Among 15 crystals that contain copper, the search looks for one with a Drude plasma energy of 6.73 eV (within 0.20 eV). Each candidate is calculated separately with PBEsol in the unnamed plane-wave code.

For each candidate, the Fermi velocity is already known from previous calculations. These values are listed below.

```
candidate     structure  mean Fermi velocity (×10⁵ m/s)
TiCuPtW            P4mm                            2.17
TiCu3             Fm-3m                            3.35
Nb2CuIr            Pmm2                            3.38
TiCuAgRu          I-4m2                            3.02
GaCu               P3m1                            9.02
TiCu2Ag           I-4m2                            2.76
CuRh               P3m1                            3.41
InCuAu     half-Heusler                           10.96
InCuPd2            P3m1                            5.50
AlCu3            P4/mmm                            9.98
CuAu3              Cmmm                           10.73
TiAlCuRh          F-43m                            2.83
LaCu2            P6/mmm                            5.45
CuMo             P4/mmm                            5.66
CoCuAg2         Heusler                            1.75
```

Among crystals that contain copper, earlier results suggest that a higher Fermi velocity mostly goes with a higher Drude plasma energy. The search uses this to choose the next candidate.

1. First, CuMo is calculated. Its Drude plasma energy is 7.63 eV.
2. Too high, so the next choice is Nb2CuIr, whose Fermi velocity is lower (3.38 ×10⁵ m/s). The result is 4.67 eV.
3. By a linear estimate from the last two results, the target corresponds to a Fermi velocity near 4.97 ×10⁵ m/s. The closest remaining candidate is LaCu2 (5.45 ×10⁵ m/s), which yields 5.24 eV.
4. That is below the target. The next candidate therefore has a higher Fermi velocity: InCuPd2, at 5.50 ×10⁵ m/s, which gives 5.51 eV.

The closest result in this search was 7.63 eV, for CuMo. According to the results and the rule used to choose candidates, the wanted crystal would need a Fermi velocity between 5.50 ×10⁵ m/s and 5.66 ×10⁵ m/s. Among the candidates not yet tried, none lies in that range, so the search closes without a match.